# Strain along [110] under uniaxial stress as a control on the density of AlSb (zinc blende)

We ask at which strain along [110] under uniaxial stress the density of AlSb (zinc blende) reaches 4.21 g/cm³, within 0.01 g/cm³, and answer this with PBEsol calculations in Quantum ESPRESSO 7.5. No settings other than -3, -1.5, 0, +1.5 and +3 % were considered in the runs.

A first calculation at -3 % gives a value of 4.30 g/cm³. The current value is too high, and the physics offers a clear guide here: stretching a crystal usually lowers its density. Following this, the search turns to 0 %, where the value is 4.24 g/cm³. A linear estimate from the last two results places the target near +1.5 %. We therefore run at +1.5 %, the closest available setting, and obtain 4.21 g/cm³. With the result now inside the tolerance, the search ends. It required three runs in all.